Target: a mean nearest-neighbour distance of 2.2354 Å for CdO (zinc blende), within 0.0004 Å. The setting varied is biaxial strain in the (001) plane, and each run uses PET-OMat-S in UPET. Calculations are restricted to -1.5, -0.75, 0, +0.75 and +1.5 %, with no values in between.

At -1.5 %, the first result is 2.2266 Å. The value so far is too low. Since stretching a crystal usually moves its atoms apart, the next setting is 0 %, which gives 2.2309 Å. From the last two runs, a linear estimate places the target at roughly +1.57 %. The run at +1.5 %, the nearest setting, yields 2.2354 Å. The result is close enough to the target, and no further runs are needed.